BSb (zinc blende): volume per atom as a function of share of Sb replaced by P

This entry seeks the share of Sb replaced by P at which BSb (zinc blende) has a volume per atom of 12.3 Å³. A deviation of 0.3 Å³ is accepted. The runs use PBE in VASP 6.6.1. The permitted settings are 0, 25, 50, 75 and 100 %. Runs at other settings are not possible.

Run one is at 0 %. It gives 18.4 Å³. The first setting tried was the outermost one available. The value it produced was too high. Only one direction is left open. The next run uses 25 % and returns 16.5 Å³. A linear estimate from the last two runs puts the target near 80 %. The run is made at 75 %, the closest setting. The result is 13.2 Å³. Drawing a straight line through the last two results gives about 89 %. The closest setting available is 100 %. It yields 11.7 Å³. The settings 75 % and 100 % are neighbours among those available. The target of 12.3 Å³ lies between their results. Neither result is within the tolerance. The closer of the two is 100 %, with 11.7 Å³. A straight line between the two results reaches the target at about 90 %.